Here the biaxial strain in the (11-20) plane serves as the setting to be tuned. The goal is a mean nearest-neighbour distance of 1.9257 Å for InCuO2 (R-3m), within 0.0010 Å, as calculated with PBEsol in the unnamed code. The search is restricted to 0, +0.75, +1.5 and +2.25 %, since runs are possible at these settings alone.

The first run, at 0 %, gives 1.9101 Å.
The last result was too low. The correction follows from the fact that stretching a crystal usually moves its atoms apart. The next run was made at +0.75 %. This gave 1.9174 Å.
Drawing a straight line through the last two points places the target near +1.60 %. At +1.5 %, the nearest setting, the result is 1.9250 Å.
This result lies within the tolerance, so the search ends here.

For reference, the following table gathers the runs in their original order.

```
strain (%)  mean nearest-neighbour distance (Å)
0                                        1.9101
0.75                                     1.9174
1.5                                      1.9250
```